Question: at which biaxial strain in the (010) plane does the in-plane stress of CoNiPt2 (Cmmm) reach 2.5 GPa, within 0.3 GPa? The answer is obtained from EAM calculations in LAMMPS. Calculations are available only at -2, -1, +1 and +2 %.

Run 1: -1 %, result -1.6 GPa. The result is too low. The next setting, +1 %, was taken on the side indicated by the fact that more stretching needs more tensile stress. It gave 1.4 GPa. A straight line through the last two results puts the target near +1.7 %. At +2 %, the nearest setting available, the value is 2.6 GPa. This satisfies the tolerance for the target value 2.5 GPa, and the search ends after three runs.